Among 14 crystals with the cubic Laves structure, which one comes to a Debye temperature of 442 K, within 10 K? To find out, PBEsol calculations are run in GPAW, one crystal at a time. The table below gives the known mean atomic mass of each candidate.

| candidate | mean atomic mass (u) |
|---|---|
| ZrZn2 | 74.0 |
| SrCo2 | 68.5 |
| BaPt2 | 175.8 |
| BaPd2 | 116.7 |
| HfNi2 | 98.6 |
| HfAl2 | 77.5 |
| TiZn2 | 59.5 |
| YNi2 | 68.8 |
| LaAl2 | 64.3 |
| Au2Bi | 201.0 |
| NaAu2 | 139.0 |
| ZrCd2 | 105.3 |
| LaPt2 | 176.4 |
| HfZn2 | 103.1 |

To choose among the candidates, we use what earlier results show for crystals with the cubic Laves structure: a higher mean atomic mass mostly comes with a lower Debye temperature.

Candidate 1 is LaPt2. The calculation gives 269 K. Too low, so a lower mean atomic mass is wanted next. HfNi2, with 98.6 u, gives 386 K. A straight line through the last two results puts the target at a mean atomic mass of about 61.4 u. Of the crystals left, TiZn2 comes nearest, at 59.5 u, and gives 444 K. So this crystal meets the target 442 K, and no further candidates need to be checked.